I looked for the biaxial strain in the (001) plane that gives Cs2Au2Br5Cl (Fmm2) a minimum direct gap of 0.974 eV, allowing 0.020 eV either way. The calculations use PBE in GPAW 26.7.0. The available runs cover -1.5, 0, +1.5 and +3 % and nothing in between.

I start at 0 % and get 0.802 eV. The result lies below the target. I do not yet know which way to go, so I try -1.5 %, which gives 0.649 eV.

By a linear estimate from the last two runs, the target lies near +1.7 %. I run the closest available setting, +1.5 %, and get 0.895 eV. The linear estimate from the last two points is +2.5 %. I take +3 % as the nearest available setting. It gives 0.962 eV. That is close enough, so no further runs were needed.